**Screening crystals of space group I-4m2 for a given entropy at 298 K**

Among 12 crystals of space group I-4m2, the search looks for an entropy at 298 K of 38.51 J/(K·mol of atoms), allowing 0.90 J/(K·mol of atoms). Each candidate is calculated separately with PET-OMAD-S in UPET 0.3.1. The candidates and their known mean atomic masses:

```
candidate  mean atomic mass (u)
In2BP3                     55.6
AlGa2As3                   65.2
Mg2CdS3                    42.9
Si5Ge                      35.5
LuScP2O8                   34.2
Mg2ZnTe3                   82.8
Ga2InAs3                   79.8
AlB2AsP2                   30.9
Zn2CdSe3                   80.0
Ga3SbP2                    65.5
ZrNiRuSi2                  61.4
GaIn2As3                   87.4
```

Previous results on crystals of space group I-4m2 indicate that the entropy at 298 K is mostly higher when the mean atomic mass is higher. This trend directs the search.

Run 1: ZrNiRuSi2, with an entropy at 298 K of 25.64 J/(K·mol of atoms). This is too low, so the next candidate has a higher mean atomic mass: GaIn2As3, with 87.4 u. It gives 37.85 J/(K·mol of atoms). This crystal is the one sought, and the search stops after two runs.